Setting biaxial strain in the (10-10) plane so that YRu3Si2 (P6/mmm) has the wanted density

Search over biaxial strain in the (10-10) plane for YRu3Si2 (P6/mmm): the density should come to 7.61 g/cm³ within 0.02 g/cm³. Calculations: r2SCAN, VASP 6.6.1. Calculations can be done at -2, -1, 0, +1 and +2 % only.

Starting at 0 %, the result is 7.77 g/cm³.

Current value: too high. It is known that stretching a crystal usually lowers its density. This points to +2 % as the next setting, and it gives 7.61 g/cm³. That is near enough to 7.61 g/cm³, so the search ends after two runs.